### Tuning the volume per atom of SrF2 (fluorite) by pressure

At which pressure does SrF2 (fluorite) have a volume per atom of 15.46 Å³, within 0.08 Å³? This is determined with PBE calculations in Quantum ESPRESSO 7.5. The available settings are limited to 0, 2, 4, 6 and 8 GPa. No other values can be run.

The first run, at 0 GPa, gives 16.74 Å³. The current value is too high, and pressure lowers the volume per atom. The search therefore moves to 4 GPa. The result there is 15.85 Å³. A straight line through the last two runs reaches the target near 5.8 GPa. The nearest available setting, 6 GPa, gives 15.49 Å³. This is close enough to 15.46 Å³. The search is complete.